**Matching a required formation energy within a set of crystals that contain zinc**

For 16 crystals that contain zinc, the aim is to find one with a formation energy of -2.14 eV/atom (tolerance 0.09 eV/atom). The formation energy was obtained one candidate at a time, using SevenNet-0 in SevenNet.

The following table lists the mean atomic mass of the candidates, which is known beforehand.

```
candidate      structure  mean atomic mass (u)
Ba2ZnS3              P-6                 72.70
MnZnAl9Mo          P-6m2                 38.26
ZnIn4GeN6             Cm                 56.78
Zn2PbSeS2           P3m1                 80.18
Zn3Pt3Sn2             Pm                127.35
Zn4Sb2S           P4/mmm                 76.73
LiZnAlF6           P-31c                 23.70
ScZn2Ge           P4/mmm                 62.09
ZnAlGaSe4            I-4                 68.28
ZnSnPb6Te5Se3       Amm2                143.89
Zn3TeS2               R3                 64.64
MgZnIn4O8          F-43m                 48.35
MgZnCd3O5             Cm                 50.69
ZnSiN2            Pna2_1                 30.37
Zn3AlAg3Sn            Pm                 83.18
ZnCr2S4           spinel                 42.52
```

Since earlier results for crystals that contain zinc show that a higher formation energy is mostly found together with a higher mean atomic mass, the candidates were chosen accordingly. MnZnAl9Mo was calculated first and gives -0.16 eV/atom. To bring the result down, LiZnAlF6 was tried, having a lower mean atomic mass of 23.70 u. It gives -2.98 eV/atom. A linear estimate from the last two results places the target near a mean atomic mass of 28.04 u. The closest remaining candidate is ZnSiN2, at 30.37 u, which gives -0.83 eV/atom. No crystal meeting the criterion was identified in three runs. The required mean atomic mass is estimated to lie between 23.70 u and 30.37 u, judging from the results obtained and the rule followed in the search. None of the candidates not yet computed has a value in that range. The best result was recorded for LiZnAlF6: -2.98 eV/atom.